### A search among crystals of space group P-6m2 for a given shear modulus

The target is a shear modulus of 60.1 GPa, within 5.0 GPa, among 14 crystals of space group P-6m2. We evaluate the candidates singly with PET-OMAD-S in UPET 0.3.1. From earlier calculations, the formation energy of each candidate is known:

```
candidate   formation energy (eV/atom)
TaWMoN3                         -0.734
Hf3MoN4                         -1.489
LaRu3SiSb                       -0.414
BaPdAs                          -0.910
Cd3Pb3B2C2                       1.190
Nb4Se3S                         -0.795
Sc7Ti                            0.041
Ti3MoN4                         -1.498
Hf2Be2AlSb                      -0.221
Zr3MoN4                         -1.519
Zr2HfNbN4                       -1.782
Mo2AsP                          -0.529
TiVC2                           -0.486
Re6WMo                           0.111
```

Among crystals of space group P-6m2, a higher formation energy mostly goes with a lower shear modulus, according to earlier results. The search uses this to pick the next candidate.

Our first calculation, on Sc7Ti, returns 31.0 GPa.

Too low. The next candidate, LaRu3SiSb, has a lower formation energy (-0.414 eV/atom) and yields 68.0 GPa.

From a linear estimate, the target lies at a formation energy of about -0.317 eV/atom. Among the candidates left, Hf2Be2AlSb is closest with -0.221 eV/atom, giving 62.6 GPa.

This crystal is the one the search looks for, so it ends here.